# Which pressure gives Al (fcc) the wanted linear thermal expansion coefficient at 300 K

Calculations with PBEsol in Quantum ESPRESSO 7.5 determine at which pressure the linear thermal expansion coefficient at 300 K of Al (fcc) reaches 19.0 ×10⁻⁶/K, to within 0.4 ×10⁻⁶/K. No setting other than 0, 2.5, 5 and 10 GPa can be run.

A first calculation at 5 GPa returns 14.6 ×10⁻⁶/K. The value lies below the target. With one point the direction is unknown, so a second run follows at 0 GPa, giving 19.2 ×10⁻⁶/K. This matches the target within the tolerance. The search ends here, after two runs. Interpolating between the runs places exactly 19.0 ×10⁻⁶/K at about 0.22 GPa.